Target minimum direct gap: a search through crystals that contain lead

Aim of this series: pick out, from 10 crystals that contain lead, a crystal with a minimum direct gap of 3.72 eV within 0.10 eV, calculating one candidate at a time with HSE06@PBE in GPAW. The calculations started from structures already relaxed with r2SCAN.

Listed below is the mean atomic mass of each candidate, known in advance.

```json
[
  {"candidate": "HgPb3S4", "structure": "P3m1", "mean atomic mass (u)": 119},
  {"candidate": "Pb2TeSe", "structure": "P4mm", "mean atomic mass (u)": 155},
  {"candidate": "SrHf2PbO6", "structure": "P4/mmm", "mean atomic mass (u)": 75},
  {"candidate": "PbBr2", "structure": "rutile", "mean atomic mass (u)": 122},
  {"candidate": "SrSn2PbO6", "structure": "P4/mmm", "mean atomic mass (u)": 63},
  {"candidate": "Ba2SrHf4PbO12", "structure": "I4/mmm", "mean atomic mass (u)": 74},
  {"candidate": "Ag2GePbS4", "structure": "Ama2", "mean atomic mass (u)": 78},
  {"candidate": "CsPbIBr2", "structure": "P4/mmm", "mean atomic mass (u)": 125},
  {"candidate": "Pb2CBr2O3", "structure": "P4/mbm", "mean atomic mass (u)": 79},
  {"candidate": "Hg2Pb6Se5S3", "structure": "Pm", "mean atomic mass (u)": 133}
]
```

Previous results for crystals that contain lead had shown that the minimum direct gap was mostly smaller where the mean atomic mass was higher. This was used to pick candidates.

First candidate: Pb2TeSe. Its minimum direct gap came out as 0.68 eV.

To bring the value up toward the target, a lower mean atomic mass was tried: Pb2CBr2O3, at 79 u, which gave 3.74 eV.

The value fell within the tolerance, so the search ended with this crystal.